**Tuning the volume per atom of BaSnP2O8 (C2/m) by strain along [010] under uniaxial stress**

At which strain along [010] under uniaxial stress does the volume per atom of BaSnP2O8 (C2/m) reach 14.62 Å³, within 0.01 Å³? I answer this question with calculations using PBE in VASP 6.6.1. Calculations are available only at the following settings: -4.5, -3, -1.5 and 0 %.

A first calculation at 0 % yields 14.75 Å³.

The search has so far produced a value that is too high. As stretching a crystal usually gives it more volume, the setting to try next is -3 %. Its result is 14.66 Å³.

From the last two runs, a linear estimate puts the target at roughly -4.3 %. At -4.5 %, the nearest available setting, the result is 14.62 Å³.

At -4.5 % the result, 14.62 Å³, meets the target. The search is therefore complete after three runs.